## Determination of the share of Nb replaced by W that yields a target lattice parameter c in NbO2 (I4_1/amd)

At which share of Nb replaced by W does the lattice parameter c of NbO2 (I4_1/amd) attain 8.371 Å, within a tolerance of 0.030 Å? This question is addressed by LDA calculations in VASP. Runs could be performed exclusively at 0, 25, 50, 75 and 100 %, and no intermediate settings were considered.

The search starts at 75 % and returns 8.231 Å. This value is too low, and since a single run does not indicate the direction of change, a second run is made at 50 %. It gives 8.370 Å. This value lies within the tolerance, and the search therefore ends after two runs.